Among 11 crystals of two elements, a crystal with a minimum direct gap of 3.929 eV (tolerance 0.200 eV) is sought. Each candidate is calculated separately with LDA in CP2K 2026.2. Structural relaxation was performed separately, with PBE.

For guidance, the previously known mean atomic mass of each candidate is listed.

| candidate | mean atomic mass (u) |
|---|---|
| Ga2O3 (C2/m) | 37.5 |
| Ge3N4 (P6_3/m) | 39.1 |
| Si3N4 (P31c) | 20.0 |
| Si7Ge3 (Cm) | 41.4 |
| GeC4 (R3m) | 24.1 |
| Si11Ge (Pmm2) | 31.8 |
| La2O3 (Ia-3) | 65.2 |
| TiO2 (P3_121) | 26.6 |
| ZnO (P6_3mc) | 40.7 |
| GaN (wurtzite) | 41.9 |
| Al2O3 (C2/m) | 20.4 |

Earlier results for crystals of two elements show that those with a higher mean atomic mass mostly have a smaller minimum direct gap. This guides the choice of candidates. The first candidate is Ga2O3. Its minimum direct gap is 1.799 eV. Since the value falls short of the target, the search moves to a lower mean atomic mass. Si3N4 (P31c), at 20.0 u, gives 4.629 eV. Joining the last two results by a straight line gives a mean atomic mass of about 24.3 u for the target. The closest candidate left is GeC4, at 24.1 u, which yields 2.283 eV. The two most recent results, on a straight line, reach the target at a mean atomic mass of approximately 21.2 u. Calculated next: Al2O3 (20.4 u), with 4.518 eV. The search ends here without a candidate. According to the rule that guided it and the values computed so far, the wanted crystal would have a mean atomic mass from 20.4 u to 24.1 u, and none of the candidates not yet computed lies in that interval. Of the crystals computed, Al2O3 came closest, at 4.518 eV.